Screening crystals of space group P4/mmm that contain manganese for a target Debye temperature

Which of 10 crystals of space group P4/mmm that contain manganese has a Debye temperature of 265.1 K, to within 10.0 K? We calculate the Debye temperature with MACE-MPA-0 in MACE 0.3.16, one candidate at a time.

Earlier calculations give the following values of mean nearest-neighbour distance for the candidates.

```
candidate      mean nearest-neighbour distance (Å)
V2MnFe                                       2.481
Nb2MnFe                                      2.652
Mn2ZnFeC                                     2.074
CaMnPBr                                      2.701
V2MnCo                                       2.486
MnCd2Cu                                      2.814
LaMg2Mn                                      2.976
MnCo2Ni2Pt2Ru                                2.556
Ta2MnFe                                      2.645
Ti2MnFe                                      2.565
```

Among crystals of space group P4/mmm that contain manganese, a larger mean nearest-neighbour distance has mostly gone together with a lower Debye temperature in earlier results, and this guides our choice.

First we calculate Nb2MnFe and find 394.2 K.

This is too high, so we turn to a crystal with a larger mean nearest-neighbour distance: LaMg2Mn, whose mean nearest-neighbour distance is 2.976 Å. It gives 261.3 K.

This is the crystal we were looking for, and the search ends here after two runs.